Calculations with FLEUR MaX-R8.1, using PBEsol, are performed candidate by candidate in order to find which of 8 crystals that contain selenium has a minimum direct gap of 0.289 eV, within 0.060 eV. The geometries used here are those obtained from an earlier relaxation with r2SCAN. Each candidate's mean atomic mass is known from the outset and appears in the table that follows.

```
candidate,mean atomic mass (u)
HfPtSn2Se8 (C2/m),103.56
Ca2SeS (P-4m2),47.80
Cd4Se3S (P3m1),89.83
CdPbSeS (P3m1),107.66
PbSe (rock salt),143.09
GaCuSiSe4 (I-4),68.18
Al3CuAs2Se2 (P-4m2),56.53
Sr2CdSe2F2 (P-4m2),69.08
```

Among crystals that contain selenium, a higher mean atomic mass has generally gone together with a smaller minimum direct gap in earlier results. The search makes use of this.

The first candidate is Al3CuAs2Se2, whose minimum direct gap comes out at 0.912 eV. As the result exceeds the target, the next candidate should have a higher mean atomic mass. Sr2CdSe2F2, with 69.08 u, yields 1.782 eV. Contrary to the rule of thumb, Sr2CdSe2F2 has moved away from the target, and so the mean atomic mass cannot be the only factor. We carry on with the remaining candidates. The next candidate, CdPbSeS, has a higher mean atomic mass, namely 107.66 u, since the last result was too high. Its value is 0.767 eV. The value lies above the target, and PbSe, whose mean atomic mass of 143.09 u is higher, is tried next. The result is 0.280 eV. The target of 0.289 eV is matched to within the tolerance, and the search among the crystals stops here.